## Searching among crystals of three elements for a crystal with a chosen transverse speed of sound

Target for this search: a transverse speed of sound of 1.8 km/s, within 0.1 km/s, among 10 crystals of three elements. Candidates are calculated in turn with PET-MAD-S 1.6 in UPET. Listed here is mean nearest-neighbour distance for the candidates, as found in earlier calculations.

```
candidate,structure,mean nearest-neighbour distance (Å)
Rb2LiAu3,P-3m1,3.0493
In5As2P3,Cm,2.5734
TiMoN2,Imm2,2.1540
AlGa2N3,I-4m2,1.9204
LiSn2As2,R-3m,2.7152
In2SbP,Cm,2.6270
ZrNbN2,P4/mmm,2.2564
Cs2SnI6,Fm-3m,3.1660
BaSrSn6,Fm-3m,3.4770
AlGa2As3,I-4m2,2.4549
```

Guiding the choice is a rule from earlier results for crystals of three elements: as mean nearest-neighbour distance rises, transverse speed of sound mostly falls.

1. The search begins with ZrNbN2, which gives 3.5 km/s.
2. Too high. Next is LiSn2As2, whose mean nearest-neighbour distance of 2.7152 Å is larger, with a result of 1.8 km/s.

Here the result is within the tolerance around the target 1.8 km/s, so this is the crystal sought.